The shear modulus of crystals of three elements: finding a suitable crystal

Among 8 crystals of three elements, we seek one whose shear modulus is 13.03 GPa, to within 2.00 GPa. Each candidate is calculated in turn with PBE, using CP2K.

For each candidate, the volume per atom has already been calculated. The table gives these values.

| candidate | structure | volume per atom (Å³) |
|---|---|---|
| SrTiSi2 | Pmc2_1 | 22.60 |
| GeSnO3 | cubic perovskite | 13.44 |
| NaYS2 | R-3m | 23.09 |
| GaInN2 | P4/mmm | 11.76 |
| LiPbAs | P4_2/mmc | 28.84 |
| Pb6SeS5 | C2/m | 28.00 |
| HfSiO4 | F-43m | 23.09 |
| SrCaH4 | P4/nmm | 15.25 |

Since earlier results for crystals of three elements show that a larger volume per atom mostly accompanies a lower shear modulus, we let the volume per atom guide the choice.

We begin with GeSnO3, for which the calculation gives 72.84 GPa.

This is too high, so a crystal with a larger volume per atom is taken next: LiPbAs, with a volume per atom of 28.84 Å³. It gives 8.03 GPa.

A linear estimate from the last two results places the target near a volume per atom of 27.65 Å³. The closest remaining candidate is Pb6SeS5, with 28.00 Å³. It yields 30.45 GPa.

Let us summarize the search. Following its rule and the results gathered, one expects the desired crystal to have a volume per atom no lower than 28.00 Å³ and no higher than 28.84 Å³. Inspection of the remaining candidates shows that none has a volume per atom in this interval, so the search yields no crystal. For comparison, LiPbAs gave the closest value, 8.03 GPa, over the three runs carried out.